This workflow searches for the pressure that brings the change in volume per atom of LiCuCl2 (R-3m) to -13.51 % (tolerance 0.50 %). Each run is a PW91 calculation in GPAW 26.7.0. Calculations can be carried out only at 3, 6, 9 and 12 GPa, so any answer is restricted to these settings.

A first calculation at 3 GPa returns -5.80 %. The first run used a setting at the end of the available range, and its result was too high. Only settings on one side therefore remain, and the next to try is 9 GPa, which gives -13.61 %. With this value inside the tolerance, the workflow finishes.